We have 15 gold-doped crystals that contain sulfur and want one whose change in volume per atom is 1.49 %, give or take 0.09 %. The change in volume per atom is calculated with the unnamed code at the PBEsol level, one crystal at a time.

Before we begin, it helps to look at the distance to the site's neighbours of each candidate, known from earlier calculations.

```json
[
  {"candidate": "Mg2CdSeS2", "crystal structure": "Cmc2_1", "defect": "Au-doped, cell of 36 atoms", "mean distance to neighbours (Å)": 2.517},
  {"candidate": "SnPb5Se2S4", "crystal structure": "Cm", "defect": "Au-doped, cell of 36 atoms", "mean distance to neighbours (Å)": 2.868},
  {"candidate": "Cd3Hg3Te5S", "crystal structure": "Cm", "defect": "Au-doped, cell of 36 atoms", "mean distance to neighbours (Å)": 2.652},
  {"candidate": "Cd6Se5S", "crystal structure": "R3", "defect": "Au-doped, cell of 24 atoms", "mean distance to neighbours (Å)": 2.554},
  {"candidate": "MgIn4HgS8", "crystal structure": "F-43m", "defect": "Au-doped, cell of 56 atoms", "mean distance to neighbours (Å)": 2.447},
  {"candidate": "Mg2Zn4Te3S3", "crystal structure": "Cm", "defect": "Au-doped, cell of 36 atoms", "mean distance to neighbours (Å)": 2.677},
  {"candidate": "Co5NiS8", "crystal structure": "F-43m", "defect": "Au-doped, cell of 56 atoms", "mean distance to neighbours (Å)": 2.329},
  {"candidate": "ZnS", "crystal structure": "P6_3mc", "defect": "Au-doped, cell of 48 atoms", "mean distance to neighbours (Å)": 2.426},
  {"candidate": "HgS", "crystal structure": "zinc blende", "defect": "Au-doped, cell of 54 atoms", "mean distance to neighbours (Å)": 2.444},
  {"candidate": "MgHgS2", "crystal structure": "Cm", "defect": "Au-doped, cell of 32 atoms", "mean distance to neighbours (Å)": 2.483},
  {"candidate": "Zn2Cd2SeS3", "crystal structure": "R3m", "defect": "Au-doped, cell of 48 atoms", "mean distance to neighbours (Å)": 2.448},
  {"candidate": "CdS", "crystal structure": "R3m", "defect": "Au-doped, −0.75% biaxial strain in the (111) plane, cell of 32 atoms", "mean distance to neighbours (Å)": 2.451},
  {"candidate": "ZnCd3SeS3", "crystal structure": "Ima2", "defect": "Au-doped, cell of 32 atoms", "mean distance to neighbours (Å)": 2.478},
  {"candidate": "Pb7Se2S5", "crystal structure": "P-1", "defect": "Au-doped, cell of 28 atoms", "mean distance to neighbours (Å)": 2.896},
  {"candidate": "CdHgS2", "crystal structure": "Pna2_1", "defect": "Au-doped, cell of 32 atoms", "mean distance to neighbours (Å)": 2.451}
]
```

A helpful pattern from earlier results on gold-doped crystals that contain sulfur is that a larger distance to the site's neighbours usually comes with a smaller change in volume per atom. We follow it when choosing.

We begin with Au-doped SnPb5Se2S4, which gives a change in volume per atom of -1.55 %.

Since the value is too low, we look for a smaller distance to the site's neighbours. Au-doped ZnS has 2.426 Å, and its result is 0.46 %.

That is too low, so we pick a crystal with a smaller distance to the site's neighbours: Au-doped Co5NiS8, whose distance to the site's neighbours is 2.329 Å. It gives 1.51 %.

This lies within the tolerance, so we have found our crystal after three runs.